Which pressure gives HfTiV4H8 (I-4) a lattice parameter c of 7.731 Å, to within 0.010 Å? Runs with r2SCAN in VASP settle the question. You can run the calculation only at 0, 4, 8 and 16 GPa.

You start at 0 GPa and obtain 7.784 Å. So far the result is too high. We know that pressure usually shortens the lattice parameters. This tells us which side to search, and the next run uses 4 GPa, which gives 7.725 Å. With this result the search is complete.